Finding the biaxial strain in the (11-20) plane that gives AlInCdO4 (R3m) the wanted minimum direct gap

Here we search for the biaxial strain in the (11-20) plane that gives AlInCdO4 (R3m) a minimum direct gap of 1.21 eV, within 0.01 eV. Each run is a calculation with revPBE+D3 in SIESTA. Keep in mind that the structures were first relaxed with PBEsol, and only then were the values calculated with another method. For this question, the runs are limited to -1.6, -0.8, 0, +0.8 and +1.6 %. Other settings cannot be computed here.

Our first run is at -1.6 %. It gives 1.30 eV. Here is what we know so far: the first run used the end of the range, and its value is too high. The remaining settings all lie on one side of it. Trying 0 % next, we get 1.21 eV. That is close enough to the target of 1.21 eV, so the search stops here after two runs.